Value of the biaxial strain in the (0001) plane for a chosen mean nearest-neighbour distance in Zr2Ti3N5 (R-3m)

The mean nearest-neighbour distance of Zr2Ti3N5 (R-3m) should reach 2.1790 Å, within 0.0010 Å. The biaxial strain in the (0001) plane needed for this is found from PET-MAD-S 1.6 calculations in UPET. Calculations are available only at the following settings: -1, -0.5, 0, +0.5 and +1 %.

The run at 0 % comes first and gives 2.1738 Å. The value so far is too low. Since stretching a crystal usually moves its atoms apart, the next run uses +0.5 %, which gives 2.1788 Å. With this value inside the tolerance, the search is complete after two runs.